At which pressure does the minimum direct gap of AlPb2BiO6 (Fm-3m) reach 1.9 eV, to within 0.1 eV? Calculations with GLLB-SC in GPAW are used to find out. Before these calculations, the structures were relaxed with r2SCAN. Only the settings 0, 4, 8 and 12 GPa are available for calculation.

At 0 GPa, the starting point, the result is 1.7 eV.

With the first run already at an end of the range and its value too low, there was just one direction left to go. Moving that way to 4 GPa gave 2.0 eV. That is close enough to the target to count, and the search ends here.